**Searching crystals that contain nitrogen for a target longitudinal speed of sound**

Which of 12 crystals that contain nitrogen has a longitudinal speed of sound of 6.136 km/s, within 0.100 km/s? The longitudinal speed of sound is calculated with MACE-MPA-0 in MACE for one candidate at a time. Previous calculations provide the volume per atom for all candidates.

| candidate | structure | volume per atom (Å³) |
|---|---|---|
| HfTi3VN5 | Cm | 9.9 |
| V3InN4 | Pm-3m | 10.2 |
| Y3Sc2InN6 | C2/m | 13.4 |
| Ga2In3N5 | R-3m | 11.7 |
| CeNO4 | Cmcm | 17.3 |
| TaNbN2 | Pm | 11.4 |
| AlGa2N3 | Cmc2_1 | 11.4 |
| HfTi2CN2 | P-3m1 | 10.5 |
| ZnSiN2 | P3m1 | 10.9 |
| NaLi2C3N3O3 | Cm | 13.2 |
| GaInN2 | P-4m2 | 13.7 |
| ZrHfMo2N4 | P4/mmm | 11.2 |

Among crystals that contain nitrogen, a larger volume per atom has mostly gone together with a lower longitudinal speed of sound in earlier results, and the choice of candidates follows this trend.

First, ZrHfMo2N4 is calculated. Its longitudinal speed of sound comes out as 6.448 km/s. Since the value is too high, Ga2In3N5 is chosen next for its larger volume per atom of 11.7 Å³. It yields 6.146 km/s. It is thus the crystal that was looked for.